Share of Ga replaced by In as a handle on the lattice parameter a of Sc3Al3Ga5BN12 (P31m)

At which share of Ga replaced by In does the lattice parameter a of Sc3Al3Ga5BN12 (P31m) come to 5.518 Å, within 0.010 Å? Calculations with PBEsol in the unnamed code answer this. Runs can only be set up at the following settings: 0, 40, 60, 80 and 100 %.

At 40 %, the first run gives 5.614 Å. With the result above the target and only one run done, the direction is unclear. A run at 80 % gives 5.725 Å. Drawing a straight line through the last two results gives an estimate of about 5 %. We run at 0 %, the nearest available setting, and get 5.512 Å. That is close enough to 5.518 Å to lie within the tolerance, so the search stops after three runs.